Screening crystals that contain tantalum for a target shear modulus

The target was a shear modulus of 107.80 GPa, within 5.00 GPa. The candidates were 14 crystals that contain tantalum. I calculated one at a time, with PET-OMat-S in UPET 0.3.1.

Below is what earlier calculations give for the mean nearest-neighbour distance of each candidate.

| candidate | structure | mean nearest-neighbour distance (Å) |
|---|---|---|
| TiTaAl10 | P312 | 2.8022 |
| Ta2PtW | P4/mmm | 2.8091 |
| Ta2Cu | P4/mmm | 2.6010 |
| Ta4NbWCN5 | Pm | 2.0792 |
| Ta2VCN2 | Amm2 | 2.0223 |
| Ta2NbCrP4 | Pmm2 | 2.4595 |
| Ta3AlRu2 | P4/mmm | 2.7604 |
| KBaTa2O6 | Fm-3m | 2.2094 |
| Ta5Nb3N8 | Amm2 | 2.2142 |
| TiTaNb2C4 | P2/m | 2.2164 |
| TaNbRh6 | P4/mmm | 2.7516 |
| Ta6V7 | R-3m | 2.6334 |
| Ti4TaNb2Al9 | Pmmm | 2.8284 |
| TaPt5 | C2/m | 2.7637 |

Among crystals that contain tantalum, a larger mean nearest-neighbour distance mostly goes with a lower shear modulus. That guides the choice here. The first run was for Ta2VCN2. It gave a shear modulus of 159.12 GPa. That is too high, so I picked a crystal with a larger mean nearest-neighbour distance: TiTaNb2C4, at 2.2164 Å. It gave 171.03 GPa. With TiTaNb2C4 the result moved the wrong way. So mean nearest-neighbour distance isn't the only factor. I continued from there. To bring the value down, Ta2Cu with a larger mean nearest-neighbour distance (2.6010 Å) is calculated next: 37.21 GPa. A straight line through the two latest results hits the target at a mean nearest-neighbour distance of about 2.3981 Å. The best match left is Ta2NbCrP4, at 2.4595 Å, and it gave 105.63 GPa. That matches 107.80 GPa within the tolerance. This is the one. It took four runs.